## Screening of crystals that contain zinc for a set effective electron mass

This search looks among 12 crystals that contain zinc for an effective electron mass of 0.317 mₑ, within 0.010 mₑ, calculating one candidate at a time with PBE in GPAW.

The table below lists the minimum direct gap of each candidate, taken from earlier calculations.

```
candidate	structure	minimum direct gap (eV)
ZnSiAs2	I-42d	0.876
Zn2SiGeN4	Pc	2.608
Zn5Ge3O8	Pm	1.685
Mg6ZnCdSe8	C2/m	0.630
Zn4HgTe5	Imm2	0.592
Zn2CdSe3	P3m1	0.711
Mg3Zn5Se7S	Pm	1.609
Zn3CdTe3S	Pm	0.714
Zn4SiGeO8	P3m1	1.762
Li2ZnSnSe4	I-4	1.499
Mg2ZnTe2S	P3m1	0.584
MgZnAl4S8	F-43m	2.539
```

Earlier results for crystals that contain zinc show that those with a larger minimum direct gap mostly have a larger effective electron mass, and this guides the choice.

1. Starting with Zn2CdSe3, the effective electron mass comes out as 0.075 mₑ.
2. Zn4SiGeO8 follows, as its minimum direct gap of 1.762 eV is larger and the last result was too low. The result is 0.279 mₑ.
3. Too low. Next comes MgZnAl4S8, whose minimum direct gap is larger at 2.539 eV, and it gives 0.422 mₑ.

The search ends without a match. Based on the results so far and the rule guiding the search, the wanted crystal should have a minimum direct gap between 1.762 eV and 2.539 eV, but none of the untried candidates falls in that range. The closest result was that of Zn4SiGeO8, at 0.279 mₑ.